# Screening crystals that contain palladium by elastic constant C12

Which of 9 crystals that contain palladium has an elastic constant C12 of 128.32 GPa, within 3.00 GPa? We calculate the elastic constant C12 for one candidate at a time, using AM05 in VASP.

The volume per atom of each candidate has been calculated before. These results are collected below.

```json
[
  {"candidate": "LiPd2Ge (Heusler)", "volume per atom (Å³)": 13.430},
  {"candidate": "LiPd2Si (Heusler)", "volume per atom (Å³)": 12.646},
  {"candidate": "TiPdGe (half-Heusler)", "volume per atom (Å³)": 16.931},
  {"candidate": "CuPd (CsCl type)", "volume per atom (Å³)": 12.966},
  {"candidate": "AuPd (CsCl type)", "volume per atom (Å³)": 15.722},
  {"candidate": "HfPdGe (half-Heusler)", "volume per atom (Å³)": 18.466},
  {"candidate": "ZrPdGe (half-Heusler)", "volume per atom (Å³)": 18.788},
  {"candidate": "In2Pd (P4/mmm)", "volume per atom (Å³)": 20.798},
  {"candidate": "LiPd2Pb (Heusler)", "volume per atom (Å³)": 16.169}
]
```

We can make use of earlier results for crystals that contain palladium. In those, the volume per atom and the elastic constant C12 mostly move in opposite directions, so a larger volume per atom points to a lower elastic constant C12.

First in line is AuPd. The calculated elastic constant C12 is 178.87 GPa. That is too high, so next we pick a crystal with a larger volume per atom: ZrPdGe, at 18.788 Å³. It gives 115.94 GPa. A straight line through the last two results puts the target at a volume per atom of about 18.185 Å³. Of the crystals left, HfPdGe comes nearest, with 18.466 Å³. It gives 124.40 GPa. The result falls short of the target. So we look for a smaller volume per atom and take TiPdGe, with 16.931 Å³. Its result is 126.81 GPa. That is close enough to 128.32 GPa, and the search ends with this crystal.